This page records a search among 10 crystals that contain copper for a longitudinal speed of sound of 6.741 km/s (tolerance 0.060 km/s). Calculations were done one by one with PBEsol in VASP.

For each candidate the mean atomic mass is already known and given here.

\begin{tabular}{lrr}
\hline
candidate & structure & mean atomic mass (u) \\
\hline
Cu5Ag & P4/mmm & 70.93 \\
CuScO2 & R-3m & 35.12 \\
Mg4GaCuO6 & P2/m & 27.21 \\
ScAlCu2O4 & P-3m1 & 32.88 \\
TiCu & CsCl type & 55.71 \\
Al4CuW & I4/mmm & 59.22 \\
TiAlCoCu & P4mm & 49.33 \\
Fe3Cu & Cu3Au type & 57.77 \\
Al2Cu & antifluorite & 39.17 \\
MgCuO2 & P-4m2 & 29.96 \\
\hline
\end{tabular}

The choice follows a trend seen earlier among crystals that contain copper, where a higher mean atomic mass mostly goes with a lower longitudinal speed of sound.

1. The first candidate is Al4CuW, and its longitudinal speed of sound comes out as 6.160 km/s.
2. Below the target, so I went to a lower mean atomic mass. TiAlCoCu (49.33 u) gives 6.265 km/s.
3. Too low. I moved to Al2Cu, whose mean atomic mass is lower at 39.17 u, and got 6.625 km/s.
4. Drawing a straight line through the last two results points to a mean atomic mass near 35.90 u. I ran CuScO2, with 35.12 u, and got 6.741 km/s.

This crystal is the match, and the search is finished after four runs.